Adjusting pressure to reach a target mean nearest-neighbour distance in CaTi2Pb2 (P4/nmm)

Target for this search: a mean nearest-neighbour distance of 2.85 Å for CaTi2Pb2 (P4/nmm), within 0.01 Å, set by choosing the pressure. The runs are done with PET-OMAD-S in UPET. At present, the calculations can be carried out at 0, 2, 4 and 8 GPa only.

A first run at 0 GPa comes out at 2.91 Å.

The value so far is too high. Because pressure usually brings the atoms closer together, the next run uses 4 GPa, which gives 2.85 Å. Here the result falls within the tolerance around the target 2.85 Å, and the search ends.